The aim here is to find, among 10 crystals of four elements, one with a maximum zone-centre phonon frequency without LO shift of 372 cm⁻¹ to within 20 cm⁻¹. Each candidate gets its own HSE06 calculation in VASP, one after the other.

For each candidate, the mean nearest-neighbour distance is known from calculations done before. The values are:

```
candidate   structure  mean nearest-neighbour distance (Å)
LiMg2AlSe4      I-42m                               2.4609
MgZrAlIr        F-43m                               2.7730
MgZrInIr        F-43m                               2.8485
Ba2TiPbO6       Fm-3m                               2.1736
GaBAsP            R3m                               2.0939
NaMg4As2P      P4/mmm                               2.7382
RbMg4As2P      P4/mmm                               2.7677
Ba2HfSe2S2     I4/mmm                               2.7495
KMg4As2P       P4/mmm                               2.7571
CaMg2AsP         P3m1                               2.6889
```

Earlier results for crystals of four elements show that those with a larger mean nearest-neighbour distance mostly have a lower maximum zone-centre phonon frequency without LO shift. We use this to guide the choice.

1. First up is Ba2HfSe2S2, with a maximum zone-centre phonon frequency without LO shift of 345 cm⁻¹.
2. Too low. Going to a smaller mean nearest-neighbour distance, we tried CaMg2AsP (2.6889 Å) and got 310 cm⁻¹.
3. Contrary to the rule of thumb, CaMg2AsP took us further from the target. Clearly the mean nearest-neighbour distance doesn't decide everything, and the search goes on. Since we fell short, the next candidate is LiMg2AlSe4, whose mean nearest-neighbour distance is smaller at 2.4609 Å. It comes out at 366 cm⁻¹.

That matches the target of 372 cm⁻¹, so this crystal is our answer and the search is done.